## Screening crystals of four elements for a target band gap

Among 17 crystals of four elements, one with a band gap of 3.69 eV, within 0.20 eV, is sought. The band gap is obtained with r2SCAN in VASP, one candidate per run. The following values of the formation energy come from earlier calculations on the candidates.

| candidate | structure | formation energy (eV/atom) |
|---|---|---|
| TaNbCo3Ru3 | P-4m2 | -0.10 |
| KHf2AsO6 | Amm2 | -2.84 |
| Ta3Nb2WC6 | P-62m | -0.25 |
| Si5Ge5SnC | Pm | 0.21 |
| YSc2AlO6 | R32 | -3.51 |
| YSc3In4N8 | P3m1 | -1.00 |
| Mg3Cd2Se2S3 | R3m | -1.25 |
| KYMgH6 | P3m1 | -0.34 |
| ZrHf6C4N3 | R3m | -1.56 |
| TiSnPb2O6 | Fm-3m | -2.08 |
| Zr2SnPb3O9 | Amm2 | -2.38 |
| Al6Sb4AsP | Pm | -0.35 |
| Ge4Te2SeS | C2/m | -0.05 |
| Zr2HfSiO8 | Amm2 | -3.37 |
| Ti2NbCN2 | Amm2 | -1.49 |
| NiPd3Pt2Ge3 | Pm | -0.46 |
| La3ScAl4O12 | Im-3m | -3.55 |

The candidates are crystals of four elements. For such crystals of four elements, earlier results link a higher formation energy with a smaller band gap in most cases. The choice relies on this link.

Ge4Te2SeS is calculated first and gives 0.29 eV. Since the value is below the target, a crystal with a lower formation energy is chosen next. This is KHf2AsO6 (-2.84 eV/atom), which gives 3.79 eV. This crystal meets the target, which ends the search.